In this exercise, we look for the strain along [11-20] under uniaxial stress at which MgZnO2 (P-3m1) has a volume per atom of 9.40 Å³, to within 0.01 Å³. The calculations use r2SCAN in the unnamed plane-wave code. You can only run the calculation at the following settings: -2.4, -1.2, 0, +1.2 and +2.4 %.

Starting at 0 %, we obtain 9.51 Å³. We move to -1.2 %, since the value so far is too high and stretching a crystal usually gives it more volume. This run gives 9.45 Å³. Fitting a straight line through the last two runs gives about -2.2 % for the target. The next run is therefore at -2.4 %, the nearest available setting, and gives 9.40 Å³. We are within the tolerance now, so the search stops here after three runs.